Finding the pressure at which Ba2SrO3 (Cmcm) reaches a target mean nearest-neighbour distance

Here is how I found the pressure at which Ba2SrO3 (Cmcm) has a mean nearest-neighbour distance of 2.567 Å, to within 0.003 Å. All runs were done with LDA in SIESTA 5.4.2. Bear in mind that the calculations can be set up at 0, 1.5, 3, 4.5 and 6 GPa and at no other settings.

I started at 4.5 GPa and got 2.547 Å.

Since the value was too low and pressure usually brings the atoms closer together, the sensible next step was 1.5 GPa. It gave 2.572 Å.

With the target somewhere between the results at 1.5 GPa and 4.5 GPa, I chose 3 GPa, between the two, and obtained 2.559 Å.

The search ended without a match. The target of 2.567 Å lies between the results for the neighbouring settings 1.5 GPa and 3 GPa, but neither comes within the tolerance. 1.5 GPa is the closer one, giving 2.572 Å. Interpolating linearly between the two, the target would be reached at about 2.1 GPa.